The aim here is to find the strain along [001] under uniaxial stress at which the volume per atom of VPtTe4 (C2/m) reaches 24.443 Å³, within 0.005 Å³. Calculations with PBE+D3(BJ) in GPAW provide the answer. Runs are available at -2.25, -1.5, -0.75 and 0 % and at no other settings.

A first calculation at 0 % yields 24.547 Å³. So far the result is too high. Physics offers a guide here: stretching a crystal usually gives it more volume. Following that hint, the next run uses -1.5 % and yields 24.473 Å³. On a linear estimate, the target lies at about -2.11 %. The nearest setting that can be used is -2.25 %, and it gives 24.446 Å³. This is within the tolerance of the target value, so no further runs are needed.

Taken together, the calculations described so far appear in the following table in the order in which they were run.

```
strain (%)  volume per atom (Å³)
0                         24.547
-1.5                      24.473
-2.25                     24.446
```